Biaxial strain in the (001) plane required for a given mean nearest-neighbour distance of TiO2 (I4_1/amd)

This section determines the biaxial strain in the (001) plane for which the mean nearest-neighbour distance of TiO2 (I4_1/amd) is 1.9421 Å within 0.0020 Å. All runs use CHGNet 0.3.0 in the chgnet package. Runs are available at -1.5, -0.75, 0, +0.75 and +1.5 % and at no intermediate or further settings.

The first calculation is done at 0 % and gives 1.9522 Å. So far the result is too high. From physics, stretching a crystal usually moves its atoms apart. Accordingly, −0.75 % was run next, and it gave 1.9427 Å. This is within the tolerance, so the search ends after two runs.